## Finding the strain along [100] under uniaxial stress that gives WMoN2 (Pmm2) a target density

Which strain along [100] under uniaxial stress brings the density of WMoN2 (Pmm2) to 12.732 g/cm³, within 0.008 g/cm³? PET-OMAD-S calculations in UPET 0.3.1 give the answer. The only available settings are -1.5, -0.75, 0, +0.75 and +1.5 %.

First run at 0 %: 12.783 g/cm³.

Stretching a crystal usually lowers its density. With the current value too high, the next setting is +0.75 %, which yields 12.748 g/cm³.

The last step went the right way but not far enough, so the next run goes further, to +1.5 %: 12.707 g/cm³.

Between the neighbouring settings +0.75 % and +1.5 % the result crosses the target 12.732 g/cm³, yet both miss the tolerance. +0.75 % is the closest, at 12.748 g/cm³, and a straight line between the two results meets the target at roughly +1.04 %.

Below are all runs from this page, in the order they were made.

| strain (%) | density (g/cm³) |
|---|---|
| 0 | 12.783 |
| 0.75 | 12.748 |
| 1.5 | 12.707 |